In search of the right biaxial strain in the (001) plane: the density of Si3GeO8 (C2)

For Si3GeO8 (C2), I searched for the biaxial strain in the (001) plane that sets its density to 2.775 g/cm³, within 0.008 g/cm³, using rigid-ion Morse in LAMMPS. Only the following settings could be computed: -2.25, -1.5, -0.75 and 0 %.

The first calculation, at 0 %, comes out at 2.721 g/cm³.

So far the value was too low. It is well established that stretching a crystal usually lowers its density, so the next setting to try was -0.75 %, and it gave 2.773 g/cm³. That meets the target: at -0.75 %, the value is 2.773 g/cm³, after two runs in total.